We ask at which biaxial strain in the (100) plane the mean nearest-neighbour distance of Ge2SnPb (Pmm2) reaches 2.6109 Å within 0.0008 Å, and answer this with PET-OMAD-S calculations in UPET 0.3.1. We compute this quantity only at -2.4, -1.6, -0.8 and 0 %.

The search begins at 0 %, which yields 2.6153 Å. Because stretching a crystal usually moves its atoms apart and the present value is too high, we choose -0.8 % as the next setting. It gives 2.6109 Å. With this value inside the tolerance around the target of 2.6109 Å, the search concludes.